Selection by electron affinity within a set of films with (010) faces that contain oxygen

Among 12 films with (010) faces that contain oxygen, which one has an electron affinity of 3.247 eV? The tolerance is 0.100 eV. Candidates are calculated one after another with HSE06@PBE in GPAW 26.7.0. The geometries used here come from an earlier relaxation with PBE. For each candidate, the band gap is already available from earlier calculations. These values are collected in the following table.

```
candidate       crystal structure                     film  band gap (eV)
MgZn2CdO4(010)                 Cm                    6.8 Å            3.0
Ga2SiGeO7(010)                 Cm                    8.1 Å            3.5
PbCO3(010)                   Pnma                    7.9 Å            5.3
Ca2PbO4(010)                 Pbam                    9.9 Å            2.8
ZrO2(010)                  Pca2_1                   10.2 Å            5.0
LuTaO4(010)                  C2/c                   16.3 Å            5.4
Zr2SeO3(010)                    –  10 Å, Se at the surface            3.0
Cd2SnO4(010)                 Pbam                   15.2 Å            1.7
Ag2O3(010)                   Fdd2                   13.0 Å            1.2
ZrGeO4(010)                  Cmmm                   13.5 Å            3.0
SnSiO4(010)                  Cmmm                   16.3 Å            3.1
MgZn3O4(010)                   Cm                    4.9 Å            3.6
```

Earlier results indicate a rule for films with (010) faces that contain oxygen. Those with a larger band gap mostly show a smaller electron affinity. The search relies on this rule. Candidate one is Zr2SeO3(010). Its calculated electron affinity is 3.944 eV. The value is above the target. The next candidate needs a larger band gap. MgZn3O4(010) has 3.6 eV and gives 3.752 eV. The target is estimated at a band gap of about 5.2 eV by a straight line through the last two points, and PbCO3(010), with 5.3 eV, is the closest remaining choice. It gives 2.853 eV. A straight line through the last two results puts the target at a band gap of about 4.6 eV. Of the crystals left, ZrO2(010) comes nearest with 5.0 eV, and it gives 3.178 eV. This matches the target of 3.247 eV within the tolerance. It is the crystal that was sought.